The question is which of 10 single layers has an ionisation energy of 6.07 eV, within 0.07 eV. We calculate the ionisation energy one candidate at a time with r2SCAN+D3(BJ) in VASP.

Here is the band gap of each candidate, taken from earlier calculations:

| candidate | band gap (eV) |
|---|---|
| GeSn3S8 | 1.5 |
| BSb | 0.4 |
| BAs | 1.0 |
| MnS2 | 0.8 |
| BP | 1.1 |
| BiSb3Te3Se3 | 0.8 |
| Ga2Se5 | 1.7 |
| BN | 5.2 |
| Hf3Te2Se3S | 0.3 |
| BeCl2 | 6.6 |

Within single layers, the ionisation energy is mostly higher when the band gap is larger, based on earlier results. We lean on that here.

1. First up is BeCl2, with an ionisation energy of 8.00 eV.
2. The result is above target, so a smaller band gap is called for. Ga2Se5 has 1.7 eV and comes out at 5.63 eV.
3. Since the value is too low, we try BN, which has a larger band gap of 5.2 eV. Result: 6.03 eV.

This crystal fits the requirement, which wraps up the search after three runs.